Which biaxial strain in the (111) plane gives MgRh2O4 (spinel) the wanted volume per atom?

The question here is at which biaxial strain in the (111) plane the volume per atom of MgRh2O4 (spinel) reaches 11.50 Å³, within 0.02 Å³. Calculations with MACE-MPA-0 in MACE answer it. Since the calculations can only be done at -1, 0, +1 and +2 %, the question really comes down to which of these settings gets closest.

At 0 %, the starting point, the result is 11.60 Å³. The current result is too high, and stretching a crystal usually gives it more volume. Putting those two together, the next setting to try was -1 %. It gave 11.50 Å³. This is close enough to the target of 11.50 Å³, and the search ends after two runs.